### Setting the volume per atom of Ti3Nb2N5 (I4/mmm) by strain along [100] under uniaxial stress

The target is a volume per atom of 10.10 Å³ for Ti3Nb2N5 (I4/mmm), within 0.01 Å³. I varied the strain along [100] under uniaxial stress and calculated each setting with r2SCAN in VASP. The settings available to me are 0, +1, +2 and +3 %, and nothing in between.

The first run, at 0 %, gives 10.06 Å³. Right now the value is too low. Since stretching a crystal usually gives it more volume, I moved to +1 %. The value there is 10.10 Å³. That result meets the target within the tolerance. No further runs are needed.